The task is to find which of 13 crystals that contain silicon has a minimum optical phonon frequency of 30.10 cm⁻¹, within 5.00 cm⁻¹. The minimum optical phonon frequency is computed with GFN1-xTB in tblite, one candidate at a time.

From earlier calculations, the bulk modulus of each candidate is already known:

| candidate | structure | bulk modulus (GPa) |
|---|---|---|
| SiGe2Sn3 | P3m1 | 66 |
| TaSi4Ge5 | I-4m2 | 78 |
| Si7Ge5 | P3m1 | 78 |
| Si5Ge3Sn2 | Cm | 78 |
| Si3Sn | P-4m2 | 80 |
| Si3GeSnC3 | Pmm2 | 158 |
| Si4GeC5 | P3m1 | 197 |
| ZrSi5N8 | F-43m | 215 |
| Si3Sn | R3m | 74 |
| Si5Sn | Amm2 | 79 |
| Si5Ge3SnC3 | P3m1 | 102 |
| Ti3SiC4 | P-43m | 173 |
| SiGe | I-4m2 | 78 |

For crystals that contain silicon, previous results indicate that the minimum optical phonon frequency mostly rises with the bulk modulus: a higher bulk modulus tends to mean a higher minimum optical phonon frequency. The choice of candidate follows this trend.

1. We start with Si5Ge3Sn2. It gives 39.36 cm⁻¹.
2. To bring the value down toward the target, we try a lower bulk modulus. SiGe2Sn3, at 66 GPa, gives 27.79 cm⁻¹.

That result is within the tolerance, so this crystal is the one sought.